Search for the share of Si replaced by Ge at which MnFe2Si (Heusler) reaches a target Poisson's ratio

Sought: the share of Si replaced by Ge at which MnFe2Si (Heusler) has a Poisson's ratio of 0.3027, within 0.0008. Calculated with PET-OMat-S in UPET 0.3.1. Runs are possible only at the following settings: 0, 33.3, 66.7 and 100 %.

Starting at 0 % gives 0.2979. Because the first run, at the end of the range, already came out too low, the search moves to the remaining side and continues with 66.7 %: 0.3131. By a straight line through the last two runs, the target lies near 21 %. At 33.3 %, the nearest available setting, the result is 0.3025. This meets the target within the tolerance. The search ends after three runs.